**A worked example: screening crystals of space group R32 that contain oxygen by net spin moment per atom**

Which of these 12 crystals of space group R32 that contain oxygen has a net spin moment per atom of 0.193 μB, to within 0.020 μB? To find out, we calculate the net spin moment per atom for one candidate at a time, using PBE+U in VASP.

For each candidate, the volume per atom is already known from earlier calculations. The table that follows lists them.

| candidate | volume per atom (Å³) |
|---|---|
| Sr6Mn2Rh3O15 | 13.72 |
| Ca7FePt2O12 | 12.87 |
| Sr7MnIr2O12 | 14.74 |
| Ba7FePt2O12 | 16.91 |
| Ca6V3FeO12 | 12.25 |
| LuCr3B4O12 | 9.97 |
| ScMn3B4O12 | 10.14 |
| LuMn3B4O12 | 10.31 |
| BaFe2Sb2O7 | 19.20 |
| YFe3B4O12 | 10.24 |
| Ca6FeCo3O12 | 11.34 |
| Ca6Mn5O15 | 12.46 |

Earlier calculations on crystals of space group R32 that contain oxygen show a trend that guides our choice: crystals of this kind with a larger volume per atom mostly have a smaller net spin moment per atom.

We start with Sr7MnIr2O12, whose net spin moment per atom comes out as 0.137 μB. Too low. So the next pick has a smaller volume per atom. Sr6Mn2Rh3O15, with 13.72 Å³, gives 0.038 μB. This is further from the target than before, which the rule of thumb did not predict for Sr6Mn2Rh3O15. Clearly, other things besides the volume per atom play a part. We keep searching. Since the value is too low, a crystal with a smaller volume per atom is chosen next. This is Ca6FeCo3O12, with 11.34 Å³, and it gives 0.227 μB. Joining the last two results with a straight line points to a volume per atom near 11.77 Å³. We choose Ca6V3FeO12, whose volume per atom of 12.25 Å³ is closest, and get 0.409 μB. Here the rule of thumb fails: Ca6V3FeO12 takes us away from the target. The volume per atom is a useful guide, but not the only thing that counts. We go on to the next step. Since the value exceeds the target, the next candidate should have a larger volume per atom. The calculation for Ca7FePt2O12, whose volume per atom is 12.87 Å³, gives 0.182 μB. We can stop here: this crystal meets the target of 0.193 μB.